# Finding the pressure that gives ZrTiSi2 (Pmmm) the wanted mean nearest-neighbour distance

Here the target is a mean nearest-neighbour distance of 2.681 Å for ZrTiSi2 (Pmmm), within 0.002 Å, and the quantity we vary is the pressure. Calculations are done with PBEsol in VASP. Keep in mind that calculations are available only at 0, 2, 4, 6 and 8 GPa, so the answer has to be one of these settings.

At 0 GPa, the first calculation yields 2.696 Å. So far the result is too high. Recall that pressure usually brings the atoms closer together. Following that, we try 4 GPa next and obtain 2.680 Å. The run at 4 GPa gives 2.680 Å and meets the target of 2.681 Å, after two runs. The exact target of 2.681 Å would lie at about 3.75 GPa, according to an interpolation between the runs.